We searched for the biaxial strain in the (001) plane at which the band gap of MnPS3 (C2/m) equals 0.91 eV to within 0.01 eV. All runs used LDA as implemented in SIESTA. Before these calculations, the structures were relaxed with rev-vdW-DF2, which is a different method. The calculations are limited to -3, -1.5, 0, +1.5 and +3 %.

At 0 %, the first calculation gave 0.81 eV.

The result fell short of the target. A second run at -1.5 % was needed to see which way to move, and it gave 0.75 eV.

A straight line through the last two runs reaches the target at about +2.5 %. The nearest available setting is +3 %, which gave 0.93 eV.

Because the target lies between the results for 0 % and +3 %, we chose +1.5 % in between. This run gave 0.87 eV.

No available setting meets the tolerance. The results for +1.5 % and +3 %, two adjacent settings, lie on either side of 0.91 eV. The better of these is +3 %, giving 0.93 eV. Interpolating linearly between them, the target would be reached at about +2.5 %.